## Finding a target strain normal to the plane for Ni4Pt (R-3m) by varying the biaxial strain in the (0001) plane

We want to find the biaxial strain in the (0001) plane at which Ni4Pt (R-3m) has a strain normal to the plane of 0.746 %, allowing 0.100 % either way. Each run is a calculation with PBE in the unnamed code. Runs are available at -2, -1, +1 and +2 % and at no other settings.

Our starting point is −2 %, which gives 1.400 %. It helps to recall that a crystal that is stretched in a plane usually gets thinner across it. With the value too high, this points us toward −1 %, which gives 0.692 %. We are now close enough to the target of 0.746 %, and the search is complete after two runs. If we interpolate between our runs, the setting that gives exactly 0.746 % is about −1.08 %.